Task: among 10 crystals of four elements, identify one whose volume per atom is 17.46 Å³ to within 0.30 Å³. The volume per atom is obtained with SevenNet-l3i5 calculations in SevenNet 0.13.0, one crystal at a time.

The candidates are listed below with their mean atomic mass, which is known beforehand.

```
candidate    structure  mean atomic mass (u)
BaNiCuAs2        I-4m2                 81.88
HfGeN2O             Cc                 59.03
Sc3Al4GaO12         R3                 25.23
VWSi3Ge           P4mm                 65.28
SrCaNb2O6       P4/mmm                 40.95
RbCOF3          P2_1/c                 28.41
CaZr2PbO6         Pmm2                 52.57
MgCd2TeO6        Fm-3m                 47.27
AlGa3In2Sb6       P3m1                 99.70
Lu2YBiO6        P4/mmm                 74.38
```

We are guided by earlier results for crystals of four elements: where the mean atomic mass is higher, the volume per atom is mostly larger as well.

First, CaZr2PbO6: 15.01 Å³. The result is too low, so a crystal with a higher mean atomic mass comes next: HfGeN2O, with a mean atomic mass of 59.03 u. It gives 17.59 Å³. This is the crystal we were looking for, so the search ends here.